The question addressed is which biaxial strain in the (001) plane brings the mean nearest-neighbour distance of Si (I4_1/amd) to 2.4966 Å, within 0.0030 Å. Answers are obtained from PBEsol calculations carried out in VASP. Calculations are available only at the following settings: -1, 0, +1 and +2 %.

The search begins at 0 %, where the result is 2.4742 Å. So far the value is too low. It is known that stretching a crystal usually moves its atoms apart. The search therefore moves to +1 %, and the result is 2.4952 Å. This is within the tolerance around the target, and no further runs are needed. The search required two runs in total.